Effect of pressure on the density of MoTe2 (P6_3/mmc)

The search determines the pressure at which the density of MoTe2 (P6_3/mmc) reaches 7.91 g/cm³ to within 0.02 g/cm³, using rev-vdW-DF2 calculations in VASP 6.6.1. The computed data cover only the settings 0, 0.5, 1 and 1.5 GPa.

Run one, at 0 GPa, gives 7.67 g/cm³. It is known that pressure raises the density. As the value obtained so far is too low, 0.5 GPa is chosen next and yields 7.77 g/cm³.

A linear estimate places the target at about 1.20 GPa. The run at the nearest setting, 1 GPa, yields 7.86 g/cm³. A straight line through the last two runs reaches the target at about 1.28 GPa, and the nearest available setting, 1.5 GPa, gives 7.94 g/cm³. No available setting reaches the target of 7.91 g/cm³. The neighbouring settings 1 GPa and 1.5 GPa give results on either side of it, but neither lies within the tolerance. The closest is 1.5 GPa, with 7.94 g/cm³, and a straight line between the two results reaches the target at about 1.31 GPa.

All runs are summarized below in the order in which they were carried out.

| pressure (GPa) | density (g/cm³) |
|---|---|
| 0 | 7.67 |
| 0.5 | 7.77 |
| 1 | 7.86 |
| 1.5 | 7.94 |